Exercise: finding a target elastic constant C33 among crystals of the CdI2 type

Which of 8 crystals of the CdI2 type has an elastic constant C33 of 100.51 GPa, to within 10.00 GPa? The elastic constant C33 is calculated for one candidate at a time, with PET-MAD-S 1.6 in UPET. Earlier calculations have already provided the volume per atom for all the candidates, which are listed here.

```
candidate  volume per atom (Å³)
Al2Sn                    19.881
Al2Pb                    21.895
Al2In                    19.163
V2C                      10.749
Mg2Pb                    25.046
Ta2C                     13.824
Cu2Ir                    12.672
Nb2C                     14.178
```

Earlier results for crystals of the CdI2 type show that those with a larger volume per atom mostly have a lower elastic constant C33, and we use this to guide the choice. For Nb2C, the first candidate, the calculated elastic constant C33 is 332.71 GPa. The result is above the target, so we move to a crystal with a larger volume per atom. We choose Al2Sn (19.881 Å³), which gives 96.86 GPa. The target of 100.51 GPa is met within the tolerance, so this is the crystal we wanted.